The task is to find, among 13 crystals of space group P3m1, a crystal with a formation energy of −2.5510 eV/atom within 0.1000 eV/atom. We use MACE-MPA-0+D3(BJ) in MACE 0.3.16 and treat the candidates one by one. The following table gives, for every candidate, the mean nearest-neighbour distance known from earlier calculations.

```
candidate    mean nearest-neighbour distance (Å)
La5AlO9                                    2.305
GaAlN2                                     1.908
AlIn3Bi4                                   2.846
AlIn3Sb4                                   2.757
AlIn3As4                                   2.571
ZnSnO2                                     2.089
ZrAsBr                                     2.692
ZrHfSO                                     2.407
LaAlO3                                     2.035
Si3SnO8                                    1.634
In8Te3Se3S2                                2.698
Zr2Hf3Se7S3                                2.631
Zn2TeSe                                    2.504
```

Within crystals of space group P3m1, a crystal with a larger mean nearest-neighbour distance mostly also has a higher formation energy, according to earlier results. The choice of the next candidate rests on this.

We begin with ZrAsBr, which gives −1.0085 eV/atom.

The value lies above the target. We therefore choose ZnSnO2, with a smaller mean nearest-neighbour distance of 2.089 Å, and obtain −1.3075 eV/atom.

Too high a value calls for a smaller mean nearest-neighbour distance. With 1.634 Å, Si3SnO8 fits, and its calculation yields −2.4885 eV/atom.

With this crystal the search reaches its goal. It takes three runs in all.